Screening crystals of space group Amm2 that contain oxygen for a given density

Using MACE-MPA-0 in MACE 0.3.16, we calculate the density of 9 crystals of space group Amm2 that contain oxygen one by one until a value of 5.87 g/cm³, within 0.20 g/cm³, is found.

For each candidate, the mean atomic mass is available in advance, as listed below.

```
candidate      mean atomic mass (u)
Li8GeSnO8                      20.8
BaHf2SnO6                      70.9
BaZr2SnO6                      53.4
SrZr2SnO6                      48.5
BaTi2SnO6                      44.8
ScNb2AlPb4O12                  63.9
ZnCuSn4O10                     47.7
Sr2NbSbO6                      48.6
Sr2NbBiO6                      57.3
```

Among crystals of space group Amm2 that contain oxygen, a higher mean atomic mass mostly goes with a higher density, according to earlier results. The search uses this trend.

For BaTi2SnO6, the first candidate, the density comes out as 5.52 g/cm³. Since the result falls short of the target, the next candidate has a higher mean atomic mass. This is ZnCuSn4O10 (47.7 u), which gives 5.84 g/cm³. The search is thus complete after two runs, with this crystal as the result.